Here the task is to tune the biaxial strain in the (110) plane until the mean nearest-neighbour distance of FeNi (P4/mmm) is 2.4963 Å, within 0.0005 Å. The runs are done with SevenNet-l3i5 in SevenNet 0.13.0. Keep in mind that runs exist for 0, +0.5, +1 and +1.5 % only.

The first run, at 0 %, gives 2.5034 Å. With +0.5 %, the next run gives 2.5001 Å. This is the only direction left, because the first run used the last setting at one end of the range and its value was too high. Drawing a straight line through the last two results, we expect the target at about +1.08 %. We run at the closest available setting, +1 %, and get 2.4966 Å. The result is within the tolerance, and the search is finished after three runs.